The aim was to find the biaxial strain in the (100) plane at which the effective hole mass of Al2SiO5 (Pnma) reached 2.370 mₑ, within 0.009 mₑ. Each run was a PBEsol calculation in VASP. No runs were possible at settings other than -3, -1.5, 0 and +1.5 %.

The first calculation was done at 0 % and gave 2.422 mₑ. The value was above the target. With only one run the direction was unknown, so a second run followed at -3 %, giving 2.551 mₑ. The straight line through the two latest points met the target at about +1.2 %. At +1.5 %, the nearest available setting, the result was 2.371 mₑ. The result matched the target of 2.370 mₑ within the tolerance, and no further runs were made.